For a set of 9 indium-doped crystals, a candidate with a change in volume per atom of 1.1 %, within 0.1 %, was sought. The calculations were performed with UPET and PET-OMAD-S, one candidate at a time. Below, the distance to the site's neighbours known from earlier calculations is tabulated for each of the candidates.

```
candidate  crystal structure                                                               defect  mean distance to neighbours (Å)
Ta2Ga3                  P4/m                                           In-doped, cell of 30 atoms                             2.89
WSi2                    Immm  In-doped, −0.5% biaxial strain in the (100) plane, cell of 27 atoms                             2.67
Ti2CuS4               spinel                                           In-doped, cell of 28 atoms                             2.42
SnPbSe2                 R-3m                                           In-doped, cell of 28 atoms                             2.96
HgPt2Se3               P-3m1                                           In-doped, cell of 36 atoms                             2.68
Si13Ge                    Cm                                           In-doped, cell of 28 atoms                             2.53
Ta5Si3                I4/mcm                                           In-doped, cell of 32 atoms                             2.84
Al5W                  P6_322                                           In-doped, cell of 36 atoms                             2.83
TiS2                I4_1/amd                                           In-doped, cell of 24 atoms                             2.59
```

Earlier results for indium-doped crystals show that those with a larger distance to the site's neighbours mostly have a smaller change in volume per atom. This trend was used to guide the choice of candidates. The calculation for In-doped Si13Ge, chosen as the first candidate, yielded 2.1 %. The result lay above the target. Accordingly, a candidate with a larger distance to the site's neighbours was selected, namely In-doped WSi2 (2.67 Å), which gave 1.3 %. Fitting a straight line to the last two results pointed to a distance to the site's neighbours of about 2.71 Å. Next was In-doped HgPt2Se3, with 2.68 Å, the nearest available. Result: 1.6 %. The result for In-doped HgPt2Se3 moved away from the target, contrary to the rule of thumb, which indicates that the distance to the site's neighbours is not the only factor. The search was nevertheless continued. Since the value exceeded the target, In-doped Al5W, with a larger distance to the site's neighbours of 2.83 Å, was calculated next, yielding 1.2 %. Since this result lies within the tolerance, the search was concluded with this crystal.